# Determination of the biaxial strain in the (100) plane that gives Si5GeN8 (I-4) a prescribed mean nearest-neighbour distance

This entry determines the biaxial strain in the (100) plane at which Si5GeN8 (I-4) attains a mean nearest-neighbour distance of 1.7606 Å, within a tolerance of 0.0010 Å. The calculations use r2SCAN and were run in the unnamed code. Only the settings 0, +1.5, +3 and +4.5 % are accessible to calculation.

The first run, at +4.5 %, gives 1.7679 Å. The next run uses +1.5 % and gives 1.7525 Å. This setting was chosen because the value so far was too high, and stretching a crystal usually moves its atoms apart.

A straight line through the last two runs reaches the target at about +3.1 %. The nearest available setting is +3 %, which gives 1.7600 Å. With 1.7600 Å at +3 %, the target is met after three runs.

The following table gives all runs in the order in which they were made.

| strain (%) | mean nearest-neighbour distance (Å) |
|---|---|
| 4.5 | 1.7679 |
| 1.5 | 1.7525 |
| 3 | 1.7600 |